# Finding the pressure that gives TiTaCN (R3m) the mean nearest-neighbour distance we want

I searched for the pressure at which the mean nearest-neighbour distance of TiTaCN (R3m) is 2.159 Å, give or take 0.001 Å, using SevenNet-l3i5 in SevenNet 0.13.0. The setup allows runs at 0, 2, 4 and 6 GPa, but not at any other setting.

I started at 6 GPa, which gave 2.154 Å.

With the current value too low, and given that pressure usually brings the atoms closer together, the sensible next step was 4 GPa. It produced 2.159 Å. This lands close enough to the target of 2.159 Å, and the search ended after two runs.